### Looking through films with (010) faces that contain carbon for the right work function

This example shows how to search 11 films with (010) faces that contain carbon for a work function of 4.4 eV, to within 0.1 eV, by calculating the work function of one candidate at a time with PBEsol in Quantum ESPRESSO.

Before we begin, it helps to look at the mean nearest-neighbour distance of each candidate, known from earlier calculations.

```
candidate        crystal structure    film  mean nearest-neighbour distance (Å)
TiMo3CN(010)                  Imm2   6.4 Å                               2.0352
Ti3CN2(010)                   C2/c  13.5 Å                               2.0599
HfTi2CN2(010)                 Imm2   4.3 Å                               2.0895
YNiC2(010)                    Amm2   9.0 Å                               1.7885
Ti2NbCN2(010)                 Imm2   6.4 Å                               2.0677
Ti3MoCN(010)                  Imm2   6.3 Å                               2.0182
Zr3Hf2C2N3(010)               Immm   9.1 Å                               2.1968
Hf2Ti2NbC5(010)               Imm2   6.7 Å                               2.1666
Zr6CN5(010)                   Cmmm  20.6 Å                               2.2469
Ta3NbC4(010)                  C2/m   6.3 Å                               2.1198
V2C(010)                      Pbcn  11.4 Å                               1.9650
```

A helpful pattern from earlier results on films with (010) faces that contain carbon is that a larger mean nearest-neighbour distance usually comes with a smaller work function. We follow it when choosing.

We start with Ti3CN2(010), whose work function comes out as 3.7 eV. Too low. Following the rule of thumb, we move to a smaller mean nearest-neighbour distance and try V2C(010) (1.9650 Å), which gives 3.6 eV. This time the rule of thumb fails: V2C(010) is further from the target than before. So mean nearest-neighbour distance is not all that counts, and we keep going. Since the value is too low, we look for a smaller mean nearest-neighbour distance. YNiC2(010) has 1.7885 Å, and its result is 4.4 eV. This is within the tolerance, so this crystal is the one we were looking for.